This section shows how to search a set of 11 crystals of three elements for an elastic constant C44 of 82.8 GPa, within 4.0 GPa. The elastic constant C44 of each candidate is calculated in turn with r2SCAN in the unnamed plane-wave code.

For each candidate, the volume per atom is known from earlier calculations and is shown below.

```
candidate,structure,volume per atom (Å³)
AlCuIr2,P3m1,13.6
Zn3Sb2P4,P-43m,23.6
InRuSn4,I4/mcm,23.2
MgGa2Te4,I-4,32.7
NbRuSi,half-Heusler,17.0
TiAl2Cu,P4/mmm,14.5
Cd3Br4F2,I4/mmm,30.1
TaVC,P3m1,12.4
Zr2RuSi,P6_3/mmc,18.9
RuPbO3,cubic perovskite,12.4
GaInSb2,P-4m2,32.0
```

Among crystals of three elements, a larger volume per atom has mostly gone together with a lower elastic constant C44 in earlier results. This helps us decide which candidate to try next. The first candidate is Cd3Br4F2, with a calculated elastic constant C44 of 3.8 GPa. The result lies below the target. We therefore turn to TiAl2Cu, which has a smaller volume per atom of 14.5 Å³, and obtain 105.8 GPa. The last two results define a straight line, which reaches the target at a volume per atom of approximately 18.0 Å³. The remaining candidate nearest to this is Zr2RuSi, with 18.9 Å³, and it gives 66.1 GPa. If we draw a straight line through the last two results, we expect the target near a volume per atom of 17.0 Å³. The closest remaining crystal is NbRuSi (17.0 Å³), which yields 68.5 GPa. After four runs, the search can be brought to a close. The results so far, read together with the guiding rule, place the volume per atom of the wanted crystal between 14.5 Å³ and 17.0 Å³. None of the candidates not yet tried lies in this interval. The nearest value obtained was that of NbRuSi, at 68.5 GPa.